### Target volume per atom for CuAg5Sn2 (Pmm2): scan of biaxial strain in the (100) plane

Which biaxial strain in the (100) plane gives CuAg5Sn2 (Pmm2) a volume per atom of 17.064 Å³ within 0.020 Å³? Runs with PBEsol in VASP 6.6.1 answer this. Of all settings, only -3, -2, -1 and 0 % can be used for runs.

First run at 0 % gives 17.487 Å³. It is known that stretching a crystal usually gives it more volume. With the value too high, this favours −1 %, which gives 17.313 Å³. A straight line through the last two results points to about −2.4 %. The nearest setting, −2 %, gives 17.170 Å³. The last two runs, joined by a straight line, put the target near −2.7 %. At −3 %, the closest setting available: 17.055 Å³. That matches 17.064 Å³ within tolerance, and the search stops here, after four runs.